## Band gap of Bi3SbTe3Se3 (single layer) and the share of Bi replaced by As required for a given value

This entry determines, by calculations with revPBE in GPAW 26.7.0, the share of Bi replaced by As that brings the band gap of Bi3SbTe3Se3 (single layer) to 0.86 eV within 0.01 eV. The calculations start from structures relaxed beforehand with PBEsol. Runs can be performed only at 0, 33.3, 66.7 and 100 %.

The search begins at 66.7 %, which gives 0.68 eV.

The result lies below the target. To learn which way to go, a second calculation is made at 0 %, giving 0.92 eV.

Since the results at 0 % and 66.7 % bracket the target, 33.3 %, which lies between the two, is tried next and gives 0.86 eV.

That result lies within the tolerance, and the search is complete.